Using r2SCAN in Quantum ESPRESSO 7.5, I calculate the minimum direct gap of one candidate at a time until one of 10 crystals that contain silicon reaches 3.94 eV, within 0.20 eV. For the structures themselves I relied on a prior relaxation with PBEsol.

The mean atomic mass of each candidate is already known and is listed below.

| candidate | structure | mean atomic mass (u) |
|---|---|---|
| Y2Si2O7 | P2_1/m | 31.5 |
| VCoSi | half-Heusler | 46.0 |
| Ca2Si | Pnma | 36.1 |
| TiSi3C4 | P3m1 | 22.5 |
| ZnSiO3 | Cm | 28.3 |
| Si3N4 | Fd-3m | 20.0 |
| SiO2 | fluorite | 20.0 |
| NaSi2N3 | Cmc2_1 | 20.2 |
| BaSi2 | Pnma | 64.5 |
| SrSi2 | Pnma | 47.9 |

Among crystals that contain silicon, a higher mean atomic mass mostly goes with a smaller minimum direct gap, as earlier results show. This tells me which candidate to try.

First I calculate SrSi2, which gives 1.03 eV. To bring the value up, I go to a crystal with a lower mean atomic mass: TiSi3C4 (22.5 u). It gives 1.70 eV. That is too low, so I turn to a crystal with a lower mean atomic mass: Si3N4, whose mean atomic mass is 20.0 u. It gives 3.98 eV. This crystal meets the requirement, so no further candidates need to be checked.